The aim is to find the biaxial strain in the (10-10) plane at which the minimum direct gap of CuCSN (R3m) reaches 3.419 eV, within 0.020 eV. This is determined from HSEsol calculations in VASP 6.6.1. The calculations use geometries relaxed earlier with HSE06. No runs can be made at settings other than -3, -2, -1 and 0 %.

A first run at 0 % yields 3.549 eV. The first run used the setting at one end of the range. Its value was too high. Only settings on one side are left, so −1 % is next. It gives 3.425 eV. This meets the target within the tolerance. The search ends after two runs.